## Which strain along [001] under uniaxial stress gives Si11GeN16 (P1) the band gap I want

This page records a search for the strain along [001] under uniaxial stress that brings the band gap of Si11GeN16 (P1) to 4.943 eV (tolerance 0.010 eV), using r2SCAN in VASP 6.6.1. The only settings available for runs are -2, -1, 0, +1 and +2 %.

At 0 % the result is 5.012 eV. The result is too high. I made a second run at +2 % to find the direction, and it gives 4.865 eV.

The linear estimate from the last two points is about +0.9 %. I ran the closest available setting, +1 %, and got 4.943 eV. This lies within the tolerance, which ends the search after three runs.